# Worked example: the strain along [001] under uniaxial stress at which MgZnSiO4 (Imma) reaches a given volume per atom

For MgZnSiO4 (Imma) we seek the strain along [001] under uniaxial stress that brings its volume per atom to 9.575 Å³, allowing a tolerance of 0.007 Å³. The calculations are run with rigid-ion Morse in LAMMPS 22 Jul 2025. Only the settings -1.2, 0, +1.2 and +2.4 % can be computed. Intermediate values are not available.

At +2.4 % the calculation gives 9.625 Å³. Our value is too high at this stage. Since stretching a crystal usually gives it more volume, the next setting to try is +1.2 %, and it gives 9.574 Å³. The run at +1.2 %, giving 9.574 Å³, satisfies the condition, and the search ends after two runs. By interpolation between the runs made, the value would equal 9.575 Å³ at roughly +1.22 %.